At which shear strain between [11-20] and [0001] does the band gap of Ga3AsP2 (P3m1) reach 1.18 eV, to within 0.01 eV? Calculations with PBEsol in Quantum ESPRESSO can answer that. Not every setting is open to calculation. Runs can be carried out at 0, +1.5, +3 and +4.5 % only.

The first run, at +3 %, gives 1.06 eV.

The value is below the target. With a single point the direction is unclear, so the next run is at 0 %, giving 1.18 eV. That meets the target within the tolerance, so no further runs are needed.